Searching among crystals of space group Cm for a crystal with a set band gap

Among 11 crystals of space group Cm, I look for one whose band gap is 0.7 eV within 0.1 eV. Each candidate gets its own PBE+D3 calculation in CP2K. I took the structures from an earlier relaxation with PBEsol. The mean atomic mass of all candidates is known beforehand. It is given in the following table.

| candidate | mean atomic mass (u) |
|---|---|
| AlGaS3 | 39 |
| Zn3CdO4 | 47 |
| AlGaSe3 | 67 |
| AlIn6Sb2As5 | 95 |
| Mg2ZnHg2Te5 | 115 |
| AlGaO3 | 29 |
| Cu5Ag4Sn2Sb | 92 |
| MgZn3O4 | 36 |
| Zn2Cd2TeSe3 | 90 |
| AlIn5P6 | 66 |
| MgZnCd3O5 | 51 |

Earlier results for crystals of space group Cm show that those with a higher mean atomic mass mostly have a smaller value of band gap. I use this to choose the next candidate.

My first run is for AlIn5P6, and the result is 1.0 eV.

The result is above the target. Next is AlGaSe3, with a higher mean atomic mass of 67 u, which gives 0.7 eV.

This is the crystal I was looking for, so the search ends here.